### Searching among point defects in crystals that contain nitrogen for a given substitution energy

Our search covers 9 point defects in crystals that contain nitrogen. The target is a substitution energy of 6.383 eV with a tolerance of 0.200 eV. Each step is one calculation with PET-OMat-S+D3(BJ) in UPET. Before we begin, it helps to see what is known. Earlier calculations give the following changes in volume per atom for the candidates.

```
candidate  crystal structure                      defect  change in volume (%)
Y2Sc3GaN6               P3m1  Ba-doped, cell of 48 atoms                   2.0
ScAlN2                    Cm  Mg-doped, cell of 24 atoms                  −0.8
YSc2InN4                Pmmm  Ga-doped, cell of 32 atoms                  −1.5
Ge3N4                  Fd-3m  Si-doped, cell of 28 atoms                  −1.6
SiGe3N4O2                 P1  Se-doped, cell of 30 atoms                   3.7
AgNO2                   Imm2   S-doped, cell of 32 atoms                   0.3
ZnCN2                  I-42d  Ga-doped, cell of 48 atoms                  −0.1
CaLi3MnN3                R-3  Cu-doped, cell of 32 atoms                   0.0
BeSiN2                Pna2_1  Se-doped, cell of 64 atoms                   2.3
```

A trend from earlier results guides the choice. Among point defects in crystals that contain nitrogen, those whose change in volume per atom is larger mostly have a substitution energy that is higher.

We start the search with Mg-doped ScAlN2 and obtain 3.174 eV. The value is below the target. We therefore choose Ba-doped Y2Sc3GaN6, which has a larger change in volume per atom of 2.0 %, and obtain 6.258 eV. That is close enough to 6.383 eV, and the search ends with this crystal.